Which biaxial strain in the (0001) plane brings the maximum atomic spin moment of CuRh (WC type) to 0.276 μB? We accept results within 0.004 μB. Each run is done with Quantum ESPRESSO at the revPBE level. The geometries come from an earlier relaxation with PBEsol. Runs are only possible at -2, 0, +1 and +2 %.

The search begins at 0 %, with a result of 0.258 μB.

This is too low. One run does not show which way to go, so we try −2 % next. It gives 0.004 μB.

The last change made things worse. We turn around and run +1 %, which gives 0.277 μB.

This matches 0.276 μB within the tolerance. No further runs are needed.

An interpolation between runs places the exact value of 0.276 μB at about +0.95 %.